Our aim was to locate the share of Pd replaced by Co at which Pd (fcc) has a density of states near the Fermi level of 0.76 states/eV per atom, allowing a deviation of 0.03 states/eV per atom, and we did this through a series of rSCAN calculations in VASP. Only the settings 25, 50, 75 and 100 % were available for runs, and no values between them have been computed.

Our starting point was 75 %, where the calculation gave 0.82 states/eV per atom.

Since the value was above the target and one run alone gave no indication of direction, we tried 50 % next and obtained 0.89 states/eV per atom.

A linear estimate from the latest two points places the target at roughly 96 %, and the run at the nearest setting, 100 %, returned 0.75 states/eV per atom.

The result matches the target of 0.76 states/eV per atom within the tolerance, and with three runs made the search was finished.

The table below lists all runs described so far, in the order in which they were made.

\begin{tabular}{lr}
\hline
share replaced (\%) & DOS within 0.4 eV of the Fermi level (states/eV per atom) \\
\hline
75 & 0.82 \\
50 & 0.89 \\
100 & 0.75 \\
\hline
\end{tabular}